At what pressure does the mean nearest-neighbour distance of Na2HgO2 (I4/mmm) reach 2.0995 Å, within 0.0020 Å? Calculations with PBEsol in VASP 6.6.1 are used to answer this. Calculations are available only at 0, 2.5, 5 and 7.5 GPa.

A first calculation at 0 GPa gives 2.1272 Å.

The value so far is too high. Since pressure usually brings the atoms closer together, the next setting is 2.5 GPa, which gives 2.1120 Å.

Drawing a straight line through the last two results gives about 4.6 GPa for the target. We use 5 GPa, the nearest available setting, and obtain 2.0986 Å.

This run is within the tolerance, and the search concludes after three runs.